What we set out to find was the pressure that brought the volume per atom of Mg2Sn (antifluorite) to 25.67 Å³ within 0.08 Å³, using PBE calculations in VASP. Only the settings 0, 1, 2 and 3 GPa are admissible for the calculations.

We started at 0 GPa and got 26.32 Å³.

Since pressure lowers the volume per atom, and our value was too high, we went to 1 GPa next. It came out at 25.72 Å³. That was within the tolerance, so we stopped there.